Searching crystals that contain platinum for a target band gap

I searched 10 crystals that contain platinum for a band gap of 0.626 eV, allowing 0.030 eV either way, calculating one candidate at a time with LDA in PySCF. I took the crystal structures as relaxed with r2SCAN+rVV10 and did not relax them again.

Each candidate is listed below with its mean atomic mass, known in advance.

| candidate | structure | mean atomic mass (u) |
|---|---|---|
| Pt3Te2Se2S2 | P3m1 | 118.1 |
| HfPt2SnTe8 | P2/m | 142.3 |
| PtMoSe4 | P2/m | 101.2 |
| PtO2 | CdI2 type | 75.7 |
| HfPt2SnSe8 | P2/m | 109.9 |
| HfPt2SnS8 | P2/m | 78.7 |
| PtSn3SeS7 | P3m1 | 71.2 |
| NiPtO4 | P-3m1 | 53.0 |
| PtSnSe2S2 | Pm | 89.3 |
| TaPt2MoSe8 | P-6m2 | 108.2 |

I chose candidates using a trend from earlier results for crystals that contain platinum. Within this group, a higher mean atomic mass is mostly accompanied by a smaller band gap.

I started with Pt3Te2Se2S2, whose band gap came out as 0.000 eV.

The value lies below the target, so I went on to HfPt2SnS8, whose mean atomic mass is lower (78.7 u). It gave 0.731 eV.

A linear estimate from the last two results points to a mean atomic mass of about 84.4 u. Among those left, PtSnSe2S2 with 89.3 u comes closest, and its result was 0.612 eV.

The value is close enough to 0.626 eV, so this crystal is the one I wanted, found after three runs.